The pressure at which Li2SbH2Cl (Pm) reaches the wanted density

Our aim was to tune the pressure until the density of Li2SbH2Cl (Pm) came within 0.070 g/cm³ of 3.554 g/cm³. All runs were done in VASP with PBE. The runs were limited to 0, 2.5, 5 and 7.5 GPa, so no other settings were available to us.

At 2.5 GPa, the result is 3.072 g/cm³. So far the value is too low. We know that pressure raises the density, so the next step was 5 GPa, which gave 3.346 g/cm³. From a straight line through the last two runs we expect the target at about 6.9 GPa. The nearest setting is 7.5 GPa, giving 3.692 g/cm³. The target of 3.554 g/cm³ lies between the results for 5 GPa and 7.5 GPa, which are neighbouring settings, but neither result is within the tolerance. The closest one is 7.5 GPa with 3.692 g/cm³. A straight line between the two results would reach the target at about 6.5 GPa.